## Search among crystals of 5 elements for a given band gap

A crystal with a band gap of 3.9 eV (tolerance 0.2 eV) is sought among 13 crystals of 5 elements. Each candidate is calculated in turn, using LDA in GPAW. Prior to these calculations, all structures had been relaxed with r2SCAN.

The candidates are listed with their known mean atomic masses:

```
candidate             mean atomic mass (u)
GaAgHg2Se2S2 (Fmm2)                  100.1
YSc2AlInN5 (C2/m)                     39.1
LuYScAlO6 (R3)                        43.2
AlGaIn2SbP3 (Pmm2)                    67.6
Mg4Hg2Te4SeS (C2)                     93.3
GeSnBi2Sb2Te8 (C2/m)                 133.8
Al2Ga2SbAs2P (C2)                     62.0
CaLiMg3B3N6 (R-3m)                    16.9
KSrCO3F (P-6m2)                       29.4
Mg2BeCd2HgTe6 (Pm)                   104.1
LaLuScAlO6 (R3)                       48.2
CoNi4Pt2RuSi8 (Cm)                    63.1
SrCaTiSnO6 (Pmmm)                     39.0
```

The selection was guided by earlier results for crystals of 5 elements, according to which those with a higher mean atomic mass mostly have a smaller band gap.

1. CoNi4Pt2RuSi8 is calculated first: 0.0 eV.
2. The value falls short of the target. A lower mean atomic mass is chosen, that of KSrCO3F (29.4 u), giving 3.9 eV.

This result meets the target of 3.9 eV, so the crystal sought has been found, after two runs.